Which biaxial strain in the (100) plane gives BC2N (Pmm2) the wanted minimum optical phonon frequency

The goal is to find the biaxial strain in the (100) plane at which the minimum optical phonon frequency of BC2N (Pmm2) comes to 628 cm⁻¹, give or take 2 cm⁻¹. The tool for this is SevenNet-0+D3(BJ), run in SevenNet 0.13.0. Runs were possible at a fixed set of values, namely -2.25, -1.5, -0.75 and 0 %.

The first run, at 0 %, gives 614 cm⁻¹.

Starting at one end of the range gave a value below the target. The search can now only go in one direction. It continues with -0.75 %. The result there is 628 cm⁻¹.

This result is close enough to the target of 628 cm⁻¹. The search is over after two runs.